For Al3Ni2 (P-3m1), the question was which pressure would bring the lattice parameter c to 4.8309 Å, within 0.0030 Å. Runs with PBEsol in the unnamed code were made to settle it. Calculations were limited to the settings 0, 2, 4 and 6 GPa.

The search started with a run at 0 GPa, which gave 4.8720 Å. The result so far was too high. Since pressure usually shortens the lattice parameters, the next run used 2 GPa, which gave 4.8510 Å. Drawing a straight line through the last two results, we estimated the target at about 3.9 GPa. We ran at 4 GPa, the nearest available setting, and obtained 4.8315 Å. This was within the tolerance of the target, and the search ended after three runs.